### Adjusting the biaxial strain in the (001) plane to set the birefringence of AgCl (rock salt)

We determine, through calculations with LDA in VASP, the biaxial strain in the (001) plane at which the birefringence of AgCl (rock salt) equals -0.037 within 0.005. Runs were possible at -1, 0, +1 and +2 % and at no other settings, which limits the question to these points.

A first calculation at 0 % gives 0.000. The result lies above the target, and with only one run the direction is unknown, so a second run follows at +2 %, giving 0.067. From the last two runs, a linear estimate puts the target at roughly -1.1 %. At -1 %, the closest setting available, the result is -0.037. The value is therefore acceptable, and the search concludes after three runs in total.